Among 15 crystals of three elements, one with a density of 8.93 g/cm³, within 0.20 g/cm³, is sought. Candidates are calculated one at a time with PET-MAD-S 1.6 in UPET.

Known for all candidates is the mean atomic mass, listed here:

```
candidate         structure  mean atomic mass (u)
LiGaPd2             Heusler                    72
SiGe2C                   Cm                    46
GaAuTe2                 R3m                   130
CaIn2P2            P6_3/mmc                    66
La2SeO2               P-3m1                    78
TiVGe2                 Pmmm                    61
NaNbO3                  R-3                    33
MgAuP                P4/nmm                    84
Ga3P2N                   Cc                    48
NbWSi4                 C2/m                    65
Ag4SbAs                P4mm                   105
CsPbF3     cubic perovskite                    79
MgCO3                  R-3c                    17
BaMoO4               I4_1/a                    50
Pd8Si7Ge                 Pm                    70
```

Among crystals of three elements, a higher mean atomic mass mostly goes with a higher density, according to earlier results. The choice of candidate follows this. The first candidate is MgAuP, and its density comes out as 7.69 g/cm³. Since the value is too low, Ag4SbAs follows, with its higher mean atomic mass of 105 u. The result is 8.82 g/cm³. This crystal meets the target within the tolerance, which ends the search.